### Maximum zone-centre phonon frequency without LO shift among crystals that contain platinum

Here the candidates are 10 crystals that contain platinum, and the target is a maximum zone-centre phonon frequency without LO shift of 307.62 cm⁻¹ within 2.00 cm⁻¹. We compute it with EAM in LAMMPS for one crystal at a time.

Earlier calculations give the mean nearest-neighbour distance of each candidate, as listed in the table below.

```json
[
  {"candidate": "CoNiPt", "structure": "P4/nmm", "mean nearest-neighbour distance (Å)": 2.498},
  {"candidate": "Fe9CoPt2", "structure": "C2/m", "mean nearest-neighbour distance (Å)": 2.446},
  {"candidate": "FePt", "structure": "P4/mmm", "mean nearest-neighbour distance (Å)": 2.619},
  {"candidate": "Co9Ni2Pt", "structure": "P4/mmm", "mean nearest-neighbour distance (Å)": 2.501},
  {"candidate": "FeNiPdPt", "structure": "P2/m", "mean nearest-neighbour distance (Å)": 2.603},
  {"candidate": "Fe3Pt5", "structure": "Pm", "mean nearest-neighbour distance (Å)": 2.578},
  {"candidate": "Fe2CoPt", "structure": "Cmmm", "mean nearest-neighbour distance (Å)": 2.558},
  {"candidate": "CoPd2Pt", "structure": "P2/m", "mean nearest-neighbour distance (Å)": 2.685},
  {"candidate": "Co2Ni6Pd3Pt", "structure": "Pmm2", "mean nearest-neighbour distance (Å)": 2.544},
  {"candidate": "Fe2Ni5Pt", "structure": "Cmmm", "mean nearest-neighbour distance (Å)": 2.486}
]
```

What we know from crystals that contain platinum is that a larger mean nearest-neighbour distance tends to come with a lower maximum zone-centre phonon frequency without LO shift. The choice of candidates follows from this. Our first candidate, FeNiPdPt, gives 266.99 cm⁻¹. As the value falls short of the target, the next candidate is chosen with a smaller mean nearest-neighbour distance. This is Co9Ni2Pt (2.501 Å), which yields 308.73 cm⁻¹. We have found the crystal we were looking for, after two runs.